We seek, among 12 crystals that contain germanium, a crystal whose maximum zone-centre phonon frequency without LO shift equals 388.72 cm⁻¹ to within 20.00 cm⁻¹, calculating the maximum zone-centre phonon frequency without LO shift of each candidate in turn with UPET using PET-OMAD-S. For all candidates the mean atomic mass is available in advance, as the following table shows.

```
candidate    structure  mean atomic mass (u)
Ge3SnS4           Cmmm                    58
ZrSi4GeN8          R3m                    28
MoGe2           I4/mmm                    80
MgAl2GeN4          I-4                    26
Ta3Ge5          P4/mmm                   113
TaGeSnC           P3m1                    96
Si5Ge5Sn2           Cm                    62
HfTiGe2           R-3m                    93
ZrWSi2Ge2         Amm2                    79
Hf2Si4Ge3C3       P3m1                    60
Si3Ge3Sn2          R3m                    67
SiGe2Pb            R3m                    95
```

Earlier results for crystals that contain germanium show that those with a higher mean atomic mass mostly have a lower maximum zone-centre phonon frequency without LO shift, and this trend guided the choice of candidates. ZrSi4GeN8 is taken as the first candidate and yields 905.41 cm⁻¹. Too high a result leads next to HfTiGe2, whose mean atomic mass of 93 u is higher, and the calculation gives 284.94 cm⁻¹. Drawing a straight line through the two most recent results places the target at a mean atomic mass of roughly 82 u, which leads to MoGe2 (80 u) and a result of 249.69 cm⁻¹. The result for MoGe2 has moved away from the target, contrary to the rule of thumb, so the mean atomic mass is evidently not all that matters. As the result falls short of the target, the search turns to a crystal with a lower mean atomic mass, namely Si5Ge5Sn2 (62 u), and obtains 440.00 cm⁻¹. Joining the last two results by a straight line suggests a mean atomic mass near 67 u. The nearest remaining candidate is Si3Ge3Sn2, with 67 u, for which the result is 374.75 cm⁻¹. This crystal is therefore the one that was sought, and the search ended there.